Which of 10 crystals that contain gallium has a minimum direct gap of 1.74 eV, within 0.10 eV? To answer this, the minimum direct gap is calculated for one candidate at a time with HSEsol in VASP. The structures used had previously been relaxed with PBEsol.

For every candidate, the mean atomic mass is known in advance:

| candidate | structure | mean atomic mass (u) |
|---|---|---|
| GaInCu2O4 | R-3m | 47 |
| YGa2InO6 | P-3m1 | 44 |
| ScGa2InO6 | R3 | 40 |
| AlGa2N3 | P6_3mc | 35 |
| Sc2AlGaO6 | R3 | 28 |
| GaInN2 | P3m1 | 53 |
| LiGaSe2 | I-42d | 59 |
| GaInP2 | Pmn2_1 | 62 |
| Ga2SbAs | P-4m2 | 84 |
| LuGa2InO6 | P-3m1 | 53 |

For crystals that contain gallium, previous results indicate that the mean atomic mass and the minimum direct gap tend to move in opposite directions, a higher mean atomic mass mostly accompanying a smaller minimum direct gap. The next candidate is chosen with this in mind. The first calculation, for YGa2InO6, yields 3.79 eV. The value is too high. A crystal with a higher mean atomic mass is taken next, LiGaSe2 (59 u), and gives 3.12 eV. The result is above the target, which points to a crystal with a higher mean atomic mass. GaInP2, whose mean atomic mass is 62 u, gives 1.70 eV. The crystal sought has therefore been found, after three runs.